This section looks for the pressure that gives AsI3 (R-3) a minimum optical phonon frequency of 41.8 cm⁻¹, within 0.6 cm⁻¹. All runs use r2SCAN+D3(BJ) in VASP. Calculations are available only at 0, 1, 2 and 4 GPa.

The first run is at 2 GPa. It gives 49.6 cm⁻¹. This value is too high. One run does not show which way to go. A second run is therefore made at 1 GPa. It gives 41.5 cm⁻¹. This meets the target. At 1 GPa the value is 41.5 cm⁻¹. The search took two runs. By interpolation, the setting for exactly 41.8 cm⁻¹ is about 1.04 GPa.